This search looks for a crystal with a band gap of 1.34 eV, within 0.10 eV, among 12 crystals of four elements. The band gap is calculated with r2SCAN in VASP, one candidate at a time.

The following table lists the formation energy of each candidate. These values come from earlier calculations.

```
candidate    structure  formation energy (eV/atom)
ZnCu2PbS4        I-42m                       -0.48
Y3Sc3AlN7           Cm                       -1.90
YScGa2N4          R-3m                       -1.06
Mg2Zn3Se4S         R3m                       -1.12
SnPb4Te3S2        R-3m                       -0.49
SrPd2BiAs         I4mm                       -0.70
Ti5NbC2N2           C2                       -1.20
Ba3HfSn2O9        Cmmm                       -2.93
Ga3InTl4Se8      P-42m                       -0.67
ZnAlPS             R3m                       -0.88
Si2Ge2SnPb          Cm                        0.17
LuHf2TaO8          I-4                       -3.68
```

The choice of candidates is guided by earlier results for crystals of four elements. In these, the band gap is mostly smaller when the formation energy is higher. Candidate one is ZnAlPS. It yields 2.57 eV. Since the value is too high, the next crystal needs a higher formation energy. Si2Ge2SnPb has a formation energy of 0.17 eV/atom. Its calculated value is 0.00 eV. A straight line through the last two results puts the target at a formation energy of about -0.38 eV/atom. Among the remaining candidates, ZnCu2PbS4 comes nearest, at -0.48 eV/atom. It gives 0.00 eV. The result lies below the target. The search moves to a lower formation energy. The next candidate is SrPd2BiAs, with -0.70 eV/atom. It yields 0.00 eV. The search is complete, and it did not find the wanted crystal. Its formation energy should fall between -0.88 eV/atom and -0.70 eV/atom, given the results and the rule used to choose candidates. No remaining candidate falls there. The closest result, 2.57 eV, belongs to ZnAlPS. This took four runs in all.